### Dependence of the volume per atom of ZrHf5N6 (C2/m) on share of N replaced by C

The question was at which share of N replaced by C the volume per atom of ZrHf5N6 (C2/m) comes to 12.14 Å³, within 0.03 Å³. We answered it with PBE calculations in VASP. The accessible settings are restricted to 0, 33.3, 50, 83.3 and 100 %.

The initial run at 50 % resulted in 12.19 Å³. Since one run alone gives no direction and the value was too high, a second run followed at 0 %. It yielded 11.74 Å³. Since the results at 0 % and 50 % bracket the target, we next ran at 33.3 %, which lies between them, and obtained 12.05 Å³. No available setting meets the tolerance. The results for 33.3 % and 50 %, two adjacent settings, lie on either side of 12.14 Å³. The better of these is 50 %, giving 12.19 Å³. Interpolating linearly between them, the target would be reached at about 44 %.